The question was at which volume per atom the pressure of HgTe (zinc blende) reached 4.5 GPa, within 0.3 GPa. We answered it with BLYP calculations in the unnamed plane-wave code. Runs were possible only at 35.136, 38.338, 39.354 and 40.734 Å³.

A first run at 39.354 Å³ came out at 0.4 GPa. A smaller volume means a higher pressure. The value so far was too low, so this fixed the side to search. We ran 35.136 Å³ and obtained 4.7 GPa. The target was 4.5 GPa, and this result fell within the tolerance. The search ended.